At which share of Rh replaced by Cu does Rh (fcc) have a longitudinal speed of sound of 5.82 km/s, to within 0.07 km/s? We address this with PBEsol calculations in VASP. The set of possible settings was limited to 0, 25, 50 and 100 %.

Run one is at 0 %, with a result of 6.46 km/s. Since the first setting lies at one end of the range, a result that is too high leaves only one side open. The search moves to 25 %. This run gives 5.83 km/s. This value meets the target of 5.82 km/s within the tolerance. The search is complete.